I search for the pressure at which the mean nearest-neighbour distance of Mg2ZnCdO4 (R-3m) comes to 2.111 Å, accepting a deviation of 0.003 Å. Each run is an N12 calculation in VASP. Runs are only possible at 0, 5, 10 and 15 GPa.

I start at 0 GPa, which gives 2.132 Å. So far the value is too high. From physics, pressure usually brings the atoms closer together. I therefore continue with 5 GPa, and the result is 2.111 Å. This is within the tolerance, so the search ends here after two runs.